The task is to find the pressure at which KLuS2 (R-3m) has a lattice parameter a of 3.967 Å, within 0.002 Å, using MACE-MPA-0 calculations in MACE. Not every setting is open to calculation. Runs can be carried out at 0, 0.5, 1 and 2 GPa only.

Starting at 0 GPa, the calculation gives 3.993 Å. The result so far is too high, and physics points the way: pressure usually shortens the lattice parameters. Moving accordingly to 0.5 GPa gives 3.980 Å. A linear estimate puts the target at about 1.00 GPa. With 1 GPa as the closest available setting, the calculation returns 3.968 Å. That meets the target within the tolerance, so no further runs are needed.